# Which biaxial strain in the (11-20) plane gives Si2GeC (P3m1) the wanted mean nearest-neighbour distance

This search looks for the biaxial strain in the (11-20) plane at which the mean nearest-neighbour distance of Si2GeC (P3m1) comes to 2.0785 Å, within 0.0010 Å, using PET-OMat-S in UPET. Only the settings -0.8, 0, +0.8 and +1.6 % are available for runs.

The first run, at 0 %, gives 2.0719 Å. The value so far is too low. Since stretching a crystal usually moves its atoms apart, the search moves to +0.8 %, which gives 2.0784 Å. With the result inside the tolerance around the target of 2.0785 Å, the search finishes after two runs.